## Matching a target minimum direct gap within a set of crystals that contain zinc

The task is to pick, from 17 crystals that contain zinc, a crystal whose minimum direct gap is 3.6 eV, within 0.2 eV. The minimum direct gap is computed with rSCAN in VASP 6.6.1, one candidate after another. For the structures themselves, a relaxation with r2SCAN was done first, and these calculations start from it.

The mean atomic mass is already known for every candidate, as listed below.

\begin{tabular}{lrr}
\hline
candidate & structure & mean atomic mass (u) \\
\hline
MgHf2ZnO6 & R3 & 54 \\
Sc4ZnCdO8 & F-43m & 35 \\
ZnAl2O4 & spinel & 26 \\
ZnSn2Pb3S6 & P4mm & 93 \\
ZnCdTe2 & Pmn2\_1 & 108 \\
Zn2CdHgSe4 & R3m & 95 \\
ZnIn4CdO8 & F-43m & 55 \\
Zn5HgS6 & Pm & 60 \\
ZnBeCd3Te4Se & C222 & 100 \\
Mg2ZnCdSe4 & P3m1 & 68 \\
Zn5HgSe6 & Pm & 83 \\
ZnCu2GeSe2S2 & Pmn2\_1 & 61 \\
Mg3Zn2Cd3Se8 & Pm & 73 \\
Mg5Zn2O7 & Immm & 26 \\
ZnSn2O3 & Cmm2 & 58 \\
MgZr2ZnO6 & Cm & 37 \\
ZnSn2O3 & C2/m & 58 \\
\hline
\end{tabular}

Earlier results for crystals that contain zinc suggest that a higher mean atomic mass usually goes with a smaller minimum direct gap, and we use that to guide the choice.

The first candidate, ZnSn2Pb3S6, gives 0.4 eV. Too low, so the next choice is Sc4ZnCdO8, whose mean atomic mass is lower at 35 u. The result is 3.6 eV. That is within tolerance, so this crystal is the answer to the search.